**Finding the thickness of a film with (010) faces that gives TiNbO4 (Cmmm) a set surface energy**

The task is to set the thickness of a film with (010) faces so that the surface energy of TiNbO4 (Cmmm) is 0.457 J/m², give or take 0.020 J/m². We use PBE calculations in CP2K. The runs are limited to 3.4, 6.8, 10.2 and 13.6 Å.

We begin with a run at 6.8 Å. It gives 0.500 J/m². This is too high. One run does not show which way to go. So we make a second run at 3.4 Å. It gives 0.980 J/m². The last change made the result worse. So we go to the other side, to 10.2 Å. This gives 0.499 J/m². The last step helped, but it was too small. The next run is at 13.6 Å, further on. It gives 0.450 J/m². This is within the tolerance, and the search is finished.